The question here is at which strain along [100] under uniaxial stress the density of TaNb2N3 (Amm2) reaches 10.331 g/cm³, to within 0.010 g/cm³. We answer it with MACE-MPA-0 calculations in MACE. Any answer must be taken from the settings that can actually be run, which are -2, -1, 0, +1 and +2 %.

The search begins with a run at +1 %, giving 10.375 g/cm³. So far the result is too high, and we know that stretching a crystal usually lowers its density. That points to +2 % as the next setting. It gives 10.328 g/cm³. This meets the target of 10.331 g/cm³ within the tolerance, so no further runs are needed. By interpolation between the runs, exactly 10.331 g/cm³ would fall at about +1.94 %.